Our target is a volume per atom of 21.21 Å³ for ZnS (zinc blende), within 0.30 Å³. We vary the share of Zn replaced by Hg and calculate each setting with PBEsol in VASP 6.6.1. Runs are available at 0, 25, 50, 75 and 100 % and at no other setting, so the answer must be one of these.

We begin at 100 %, which gives 25.53 Å³. Our first choice is the setting at one end of the range, and the result is too high. Only one side is left to search. We continue with 75 %, which gives 23.78 Å³. A linear estimate from the last two runs points to about 38 %. We run at 50 %, the closest setting we have, and get 22.15 Å³. If we draw a straight line through the last two results, it hits the target near 36 %. At 25 %, the nearest setting, we obtain 20.67 Å³. No available setting meets the tolerance. The target of 21.21 Å³ falls between 25 % and 50 %, of which 25 % comes closer with 20.67 Å³. Interpolating linearly between them, we expect the target at roughly 34 %.